# Finding the share of Cl replaced by Br that gives LiCl (rock salt) a chosen Young's modulus

Using PBE in CP2K 2026.2, we search for the share of Cl replaced by Br at which the Young's modulus of LiCl (rock salt) comes to 55 GPa, allowing a deviation of 1 GPa. We can run the calculation only at 0, 25, 50, 75 and 100 %.

The first run, at 100 %, gives 44 GPa. The search begins at one end of the available settings. The result lies below the target, which points the search inward. The run with 50 % follows and gives 48 GPa. We continue in the same direction, since the last step does not go far enough, and run at 0 %. This gives 55 GPa. The value falls within the tolerance, which concludes the search.